## A screen of crystals that contain germanium for a chosen elastic constant C11

Using PET-OMat-S in UPET 0.3.1, we calculate the elastic constant C11 of 12 crystals that contain germanium one by one until a value of 114.69 GPa, within 10.00 GPa, is found.

Earlier calculations provide the mean nearest-neighbour distance for every candidate. These values are collected below.

```
candidate   structure  mean nearest-neighbour distance (Å)
Co3W3SiGe2      P-62m                                2.399
ScGe3B3           R3m                                1.968
NbGe2B           P3m1                                2.304
Si6GeC7           R3m                                1.900
ThPt2Ge2       P4/nmm                                2.661
MnAgPtGe        F-43m                                2.752
WMo3Si4Ge4       I4mm                                2.641
Si3Ge2C          P3m1                                2.161
EuPd2Ge2       P4/nmm                                2.681
NiPdGe           P3m1                                2.448
Ge2Sn3         P4/mbm                                3.033
Si5Ge3C4         P3m1                                2.001
```

The choice of the next candidate follows a tendency seen in earlier results for crystals that contain germanium, where a larger mean nearest-neighbour distance mostly goes with a lower elastic constant C11. The search begins with ThPt2Ge2. Its elastic constant C11 is 179.53 GPa. This is too high, so a crystal with a larger mean nearest-neighbour distance comes next: MnAgPtGe, whose mean nearest-neighbour distance is 2.752 Å. It gives 104.05 GPa. A straight line through the last two results puts the target at a mean nearest-neighbour distance of about 2.739 Å. Of the crystals left, EuPd2Ge2 comes nearest, with 2.681 Å, and gives 118.18 GPa. This crystal is therefore the one that was sought, and the search ends after three runs.